## A search over crystals that contain tantalum for a set transverse speed of sound

We have 9 crystals that contain tantalum. We look for one with a transverse speed of sound of 2.47 km/s, within 0.06 km/s. Each candidate is calculated separately with PET-OMat-S, using UPET 0.3.1. The table lists the known mean atomic mass of each candidate.

| candidate | mean atomic mass (u) |
|---|---|
| TiTa2Nb2N5 (P-6m2) | 67 |
| HfTaNb2N4 (P4mm) | 75 |
| Hf3TaSi8 (C222) | 78 |
| Ta3Nb2VN6 (P31m) | 72 |
| Ta2NbC3 (C2/m) | 82 |
| Ta2NbW3C6 (Cm) | 90 |
| Ta5NbPtIr (Pmm2) | 173 |
| TaNbSi2 (Immm) | 83 |
| TiTaAg2 (P2/m) | 111 |

What do earlier results tell us? For crystals that contain tantalum, the transverse speed of sound is mostly lower when the mean atomic mass is higher. We pick candidates with this in mind.

First we calculate HfTaNb2N4. This gives 3.10 km/s.

We are too high. A crystal with a higher mean atomic mass should help. Ta2NbW3C6 has 90 u and gives 3.79 km/s.

The value for Ta2NbW3C6 went away from the target. The mean atomic mass is clearly not the only factor. The search continues. We are too high. A crystal with a higher mean atomic mass should help. Ta5NbPtIr has 173 u and gives 2.44 km/s.

The search ends here, since this crystal is the one we looked for.